# Progress on a search of sheets that contain zirconium by ionisation energy

Which of the 11 sheets that contain zirconium reaches an ionisation energy of 5.91 eV, within 0.06 eV? We answer this by calculating candidates one at a time with HSE06 in VASP 6.6.1. Before these calculations, the structures had already been relaxed with PBE+D3(BJ).

Earlier calculations already give the band gap for every candidate. These values are collected here.

| candidate | form | band gap (eV) |
|---|---|---|
| ZrGeTe4 | 2 layers | 0.971 |
| ZrNCl | single layer | 2.939 |
| ZrHfSe4 | 4 layers | 0.888 |
| ZrSnS4 | 4 layers | 0.810 |
| ZrHf2Se6 | 2 layers | 1.002 |
| ZrHf3Se4S4 | single layer | 1.366 |
| Zr2PtSnS8 | 2 layers | 1.898 |
| ZrS2 | single layer | 1.917 |
| ZrBrN | single layer | 2.640 |
| ZrP2H2O6 | 2 layers | 6.109 |
| ZrSn3Se8 | 2 layers | 0.870 |

Within sheets that contain zirconium, earlier results link a larger band gap to a higher ionisation energy in most cases. This relation shapes the choice of candidates. Our first calculation was for ZrGeTe4. Its ionisation energy is 4.98 eV. This falls short of the target. A candidate with a larger band gap is needed, and ZrNCl, with a band gap of 2.939 eV, gives 7.34 eV. A linear estimate from the two most recent results gives a band gap of about 1.747 eV. The nearest remaining crystal is Zr2PtSnS8, with 1.898 eV, and it gives 6.99 eV. The result is above the target, which points to a crystal with a smaller band gap. Next is ZrHf2Se6 (1.002 eV), giving 5.94 eV. This crystal is the one we were looking for, so the search stops here.